Using PBEsol in VASP, I search for the thickness of a film with (11-20) faces that gives GaAlAs2 (R3m) a band gap of 0.998 eV, with a tolerance of 0.040 eV. Runs are possible at 4, 8, 12 and 16 Å, and at no settings outside this list.

At 16 Å, the first calculation yields 0.850 eV. Because the first run, at the end of the range, gave a value that was too low, I could only move in one direction. I chose 12 Å and obtained 0.864 eV. That moved toward the target without reaching it. I continue in the same direction to 8 Å and get 0.982 eV. The search is complete after three runs, as the result falls within the tolerance.

The following table gives the complete sequence of runs, in the order I ran them.

```
thickness (Å),band gap (eV)
16,0.850
12,0.864
8,0.982
```